Among 13 crystals of the CsCl type, one with an elastic constant C11 of 87.17 GPa is sought. The tolerance is 10.00 GPa. Candidates are calculated one after the other with rev-vdW-DF2 in CP2K. Earlier calculations give the volume per atom of each candidate. The table lists them.

| candidate | volume per atom (Å³) |
|---|---|
| ScCd | 21.808 |
| HfOs | 16.893 |
| AlIr | 13.627 |
| ZrZn | 18.368 |
| ScCu | 16.946 |
| LuZn | 20.754 |
| HfRu | 16.864 |
| LaZn | 26.599 |
| AlRu | 13.550 |
| AlNi | 11.978 |
| ScPt | 17.684 |
| ScZn | 18.507 |
| RuSi | 12.715 |

Among crystals of the CsCl type, a larger volume per atom mostly goes with a lower elastic constant C11. Earlier results show this. The choice of candidate follows from it. HfOs is calculated first. Its elastic constant C11 is 422.60 GPa. This lies above the target. The search moves to a larger volume per atom. The candidate is ScCd (21.808 Å³), and it gives 88.06 GPa. This crystal is the one sought. The search ends.